Which of 15 crystals of space group Cm reaches a band gap of 1.823 eV within 0.080 eV? We answer this by calculating each candidate in turn with r2SCAN in VASP 6.6.1. A relaxation with PBEsol precedes these calculations and fixes the structures. The known mean atomic mass of all candidates appears in the table below.

| candidate | mean atomic mass (u) |
|---|---|
| YSc3Si6N8O6 | 25.0 |
| MgCd2O3 | 49.5 |
| ScGaInN3 | 45.3 |
| Al3GaIn2N6 | 38.7 |
| Al4Ru3 | 58.7 |
| Si8Sn3C | 49.4 |
| Al3Ga2InAs3P3 | 54.4 |
| CsKSe3 | 81.8 |
| CrNi10W | 68.6 |
| CoNi2Ag3 | 83.3 |
| TaNb3O10 | 44.3 |
| Co4Ni2Ru | 64.9 |
| Hg4Te2SeS | 146.1 |
| Hf2TiVSi8 | 56.7 |
| Al3GaSb3P | 68.4 |

The choice follows a trend in earlier results for crystals of space group Cm: a higher mean atomic mass usually comes with a smaller band gap. We begin with MgCd2O3, which gives 1.007 eV. The result falls short of the target. We therefore pick YSc3Si6N8O6, whose mean atomic mass is lower at 25.0 u, and obtain 2.933 eV. A linear estimate from the last two results suggests a mean atomic mass of about 39.1 u. Among those left, Al3GaIn2N6 is nearest, at 38.7 u. Its result is 2.116 eV. A linear estimate from the last two results suggests a mean atomic mass of about 43.6 u. Among those left, TaNb3O10 is closest with 44.3 u. Its result is 2.048 eV. Since the value lies above the target, we choose a higher mean atomic mass and calculate Si8Sn3C (49.4 u), which gives 0.479 eV. The value falls short, so we move to ScGaInN3, with a lower mean atomic mass of 45.3 u. It returns 1.810 eV. The search therefore ends with this crystal after six runs.